Using WC in Elk, I calculate the density of states near the Fermi level of 9 crystals that contain tantalum one at a time until one reaches 0.60 states/eV per atom within 0.02 states/eV per atom. The geometries come from a prior relaxation carried out with r2SCAN.

The candidates and their known mean atomic mass are as follows.

```
candidate	structure	mean atomic mass (u)
Ta2AsP	Imm2	117
TaAg2	P6_422	132
TaCoIrRu	Pmmm	133
TaNbC2	P-6m2	74
Ta2WC3	P-3m1	97
TaVGe	P4/nmm	102
Ta2MoC3	P-3m1	82
Ta2Cu3Ag	P3m1	110
BaTaO3	cubic perovskite	73
```

Earlier results for crystals that contain tantalum show that those with a higher mean atomic mass mostly have a higher density of states near the Fermi level. I use this to choose the next candidate.

I start with BaTaO3, which gives 0.24 states/eV per atom.

That is too low, so I take a crystal with a higher mean atomic mass next: Ta2Cu3Ag, whose mean atomic mass is 110 u. It gives 0.64 states/eV per atom.

Linear estimate from the last two runs: a mean atomic mass of about 106 u. Of those left, TaVGe (102 u) is nearest and gives 0.60 states/eV per atom.

This crystal meets the target, and I end the search.